This entry tracks the search for the biaxial strain in the (100) plane that brings the density of MgZnO2 (P-4m2) to 4.29 g/cm³, within 0.01 g/cm³, using LDA calculations in CP2K. The available runs cover -1.2, 0, +1.2 and +2.4 %, and nothing in between or beyond.

Starting at +2.4 %, we get 4.23 g/cm³. So far the result is too low. We know that stretching a crystal usually lowers its density, so the search moves to +1.2 %. That run gives 4.29 g/cm³. This lands within the tolerance around the target of 4.29 g/cm³, so no further runs are needed.